We search 9 crystals that contain zirconium for one whose density equals 6.16 g/cm³ within 0.20 g/cm³. Each candidate requires a calculation with PBEsol, carried out in VASP.

For all candidates, the mean atomic mass is known in advance:

<table>
<tr><th>candidate</th><th>structure</th><th>mean atomic mass (u)</th></tr>
<tr><td>CaZrPd4Bi2</td><td>R-3m</td><td>122</td></tr>
<tr><td>ZrHf4N5</td><td>I4/m</td><td>88</td></tr>
<tr><td>MgZr2N3Cl</td><td>P4/mmm</td><td>41</td></tr>
<tr><td>Zr2HfNbS8</td><td>C222</td><td>59</td></tr>
<tr><td>CaZrMoO6</td><td>P312</td><td>36</td></tr>
<tr><td>ZrNiSi2</td><td>P4/mmm</td><td>52</td></tr>
<tr><td>ZrAlWC</td><td>P-3m1</td><td>79</td></tr>
<tr><td>ZrHfSn2O6</td><td>P4/mmm</td><td>60</td></tr>
<tr><td>ZrNbCo4Si4</td><td>C2/m</td><td>53</td></tr>
</table>

Among crystals that contain zirconium, a higher mean atomic mass has mostly been found together with a higher density in earlier results. The search makes use of this.

The search opens with CaZrMoO6. Its density is 4.49 g/cm³. The result falls short of the target. The next candidate therefore has a higher mean atomic mass: ZrNiSi2 (52 u), which gives 6.04 g/cm³. Since this is within the tolerance, this crystal is the one that was looked for.